## TaNbS5 (I4mm): adjusting pressure to reach a wanted lattice parameter c

The question is at which pressure the lattice parameter c of TaNbS5 (I4mm) reaches 10.99 Å, to within 0.03 Å. We answer it by calculation with PBEsol in VASP. It is worth stating the constraint explicitly: the only settings available for runs are 0, 1, 2 and 3 GPa.

A first run at 0 GPa yields 11.35 Å.

The value so far is too high. Since pressure usually shortens the lattice parameters, the next setting should lie on the side this indicates, and so we take 1 GPa, which gives 11.17 Å.

Treating the last two runs as lying on a straight line, the target falls at about 2.0 GPa. At 2 GPa, the nearest available setting, we find 10.97 Å.

That meets the tolerance, and we can stop after three runs.